Using r2SCAN in GPAW 26.7.0, I searched for the biaxial strain in the (0001) plane at which the calculated minimum direct gap of Ga7As3P4 (R3) equals 1.641 eV to within 0.010 eV. For the geometries, I used structures relaxed beforehand with a different method, PBEsol. Calculations can be carried out only at the following settings: -0.5, 0, +0.5 and +1 %.

The initial calculation at 0 % resulted in 1.856 eV. With the result above the target and no direction yet known, I tried +0.5 % next, which gave 1.746 eV. The last two runs, joined by a straight line, point to about +0.98 %. At +1 %, the closest available setting, I obtained 1.636 eV. This lies within the tolerance around the target of 1.641 eV, so I ended the search after three runs.

All runs described above are collected below in the order in which they were made.

| strain (%) | minimum direct gap (eV) |
|---|---|
| 0 | 1.856 |
| 0.5 | 1.746 |
| 1 | 1.636 |